Sought here is the pressure that gives ZnS (zinc blende) a minimum direct gap of 2.89 eV within 0.01 eV. The values come from r2SCAN+D3(BJ) in GPAW 26.7.0. At settings other than 0, 1.5, 3, 4.5 and 6 GPa, no runs can be done.

First run: 0 GPa, giving 2.81 eV.

With the first run at a limit of the range and its value too low, the remaining choices all lie on one side. The run at 1.5 GPa yields 2.89 eV. The target of 2.89 eV is met within the tolerance, and the search is complete after two runs.